The target is a Fermi velocity of 3.6 ×10⁵ m/s, within 0.1 ×10⁵ m/s. There are 8 crystals that contain niobium to choose from. Candidates are calculated one by one, using rSCAN in GPAW 26.7.0. The crystal structures were relaxed beforehand with PBE.

The table below shows the known mean atomic mass of each candidate.

```
candidate    structure  mean atomic mass (u)
NbAl           WC type                  59.9
NbC        zinc blende                  52.5
NbVC2            P-6m2                  42.0
TaNbC2           P-6m2                  74.5
TaNbP2           P-6m2                  84.0
NbZn3       Cu3Au type                  72.3
NbC           P6_3/mmc                  52.5
ZrNbCN          P4/mmm                  52.5
```

Earlier results for crystals that contain niobium show a trend. Those with a higher mean atomic mass mostly have a lower Fermi velocity. This guides the choice.

NbC (P6_3/mmc) is calculated first. The result is 6.1 ×10⁵ m/s. The result is above the target. A crystal with a higher mean atomic mass is needed. TaNbC2 has a mean atomic mass of 74.5 u, and it gives 3.5 ×10⁵ m/s. This is the crystal we were looking for.